**Which of the crystals that contain phosphorus has the wanted density**

There are 10 crystals that contain phosphorus to choose from. We want one with a density of 4.31 g/cm³, give or take 0.08 g/cm³. We calculate one candidate at a time with PBE+D3(BJ) in VASP 6.6.1. Below is the known mean atomic mass for each candidate.

| candidate | structure | mean atomic mass (u) |
|---|---|---|
| AsP | Cmc2_1 | 52.9 |
| AlInP2 | R3m | 50.9 |
| TaPF8 | Cmmm | 36.4 |
| AlGa3B4P4N4 | P-6m2 | 28.7 |
| NbAgP2Se6 | C2 | 73.7 |
| HfSnP2I2 | Pm | 102.2 |
| SnP2 | P2_1/m | 60.2 |
| GaIn2As2P | I-4m2 | 80.0 |
| GaB7P4N4 | Pmm2 | 20.3 |
| Zn2PBr | P3m1 | 60.4 |

The choice was guided by earlier results for crystals that contain phosphorus. In that group, those with a higher mean atomic mass mostly have a higher density.

Our first candidate is TaPF8, with a calculated density of 3.87 g/cm³.

Since the result is too low, we look for a higher mean atomic mass. AlInP2 has 50.9 u. Its result is 3.72 g/cm³.

AlInP2 did not behave as expected. Its result is further from the target. This shows that mean atomic mass is not the only factor. We keep searching. Since the result is too low, we look for a higher mean atomic mass. Zn2PBr has 60.4 u. Its result is 4.28 g/cm³.

That matches the target of 4.31 g/cm³ within the tolerance. The search ends with this crystal.